Which of 12 crystals that contain germanium had a band gap of 7.68 eV, within 0.30 eV? We calculated one candidate after another with G0W0@HSE06 in VASP. The geometries used here came from an earlier relaxation with HSE06.

The known mean atomic mass of all candidates is given below.

```
candidate          mean atomic mass (u)
GeSe2 (I-42d)                     76.86
GeSnO4 (I-4)                      42.56
Zr2TiGeO8 (Cmm2)                  35.91
SiGeO4 (I-4)                      27.45
Ge4Te3Se (Cm)                     94.04
Cd2Ag4GeSnS8 (Pm)                 69.01
La2MgGeO6 (R-3)                   47.07
TiGeO4 (I-4)                      30.75
SiGeO4 (F-43m)                    27.45
GeTe2 (P4_12_12)                 109.28
GeO2 (P4_12_12)                   34.88
GeS2 (P4_12_12)                   45.58
```

Among crystals that contain germanium, earlier results had shown that the band gap was mostly smaller where the mean atomic mass was higher. We used this to pick candidates.

The band gap of GeTe2, the first candidate, was 1.30 eV. To bring the value up, we picked La2MgGeO6, with a lower mean atomic mass of 47.07 u, and obtained 6.74 eV. The linear estimate pointed to a mean atomic mass of about 36.32 u. Among the remaining candidates, Zr2TiGeO8 was nearest with 35.91 u, and it gave 4.32 eV. For Zr2TiGeO8, the value went the wrong way, which showed that the mean atomic mass was not the only factor. We carried on. To bring the value up, we picked SiGeO4 (I-4), with a lower mean atomic mass of 27.45 u, and obtained 8.82 eV. Following a straight line through the last two points to a mean atomic mass of about 29.59 u, we chose TiGeO4 (30.75 u). The result was 7.76 eV. With this result the crystal was identified, and the search was complete.